## Screening of crystals of three elements for a target mean nearest-neighbour distance

This section searches 11 crystals of three elements for a mean nearest-neighbour distance of 2.53 Å within 0.02 Å, calculating one candidate at a time with r2SCAN in the unnamed plane-wave code. The following table lists the candidates together with the mean atomic mass of each, already known.

```
candidate  structure  mean atomic mass (u)
Tl2SiF6        Fm-3m                 61.20
Zn3CdO4           Pm                 46.57
ZrHf3O8        P-43m                 62.89
V3Fe3Sn2       P-6m2                 69.72
ZnSnO3          C2/m                 46.42
ScTaRu2      Heusler                107.01
MoTeS          F-43m                 85.20
Mg3Zn3N4        P2/m                 32.51
Ga3In5Ni4      P-43m                 84.84
InCu2N          R-3m                 63.98
TiPtMo2     P4_2/mmc                108.71
```

Earlier results for crystals of three elements show that those with a higher mean atomic mass mostly have a larger mean nearest-neighbour distance. This guides the choice of the next candidate.

The first candidate is ZnSnO3, whose mean nearest-neighbour distance comes out as 1.96 Å. The value lies below the target. Choosing a higher mean atomic mass, the next candidate is MoTeS at 85.20 u, giving 2.52 Å. The crystal thus meets the target of 2.53 Å, and no further candidate is examined.